Target: an elastic constant C12 of 125 GPa, within 3 GPa. Candidates: 8 crystals with the spinel structure. Method: rigid-ion Morse in LAMMPS, one crystal per run.

Earlier calculations give the following values of volume per atom for the candidates:

```
candidate,volume per atom (Å³)
Mg2SnO4,11.598
Mg2ZrO4,12.240
Al2NiO4,9.366
MgAl2O4,9.391
ZnAl2O4,9.323
Mg2SiO4,9.679
Sc2ZnO4,11.845
Mn2SiO4,10.558
```

Earlier results for crystals with the spinel structure show that those with a larger volume per atom mostly have a lower elastic constant C12. We use this to guide the choice of the next candidate.

1. First up is Mg2SnO4, with a calculated elastic constant C12 of 136 GPa.
2. That is above the target, so the next candidate should have a larger volume per atom: Sc2ZnO4, whose volume per atom is 11.845 Å³. It gives 125 GPa.

This is close enough to the target, and the search among the candidates ends here after two runs.